We searched for the strain along [001] under uniaxial stress that brings the density of TaFePb2O6 (Pmm2) to 9.17 g/cm³ within 0.01 g/cm³, using MACE-MPA-0 in MACE 0.3.16. No setting other than -1, 0, +1 and +2 % can be run.

A first calculation at 0 % yields 9.12 g/cm³. So far the result is too low, and stretching a crystal usually lowers its density. The search therefore moves to -1 %, with 9.17 g/cm³. That is within tolerance, so no further run is needed. The search took two runs.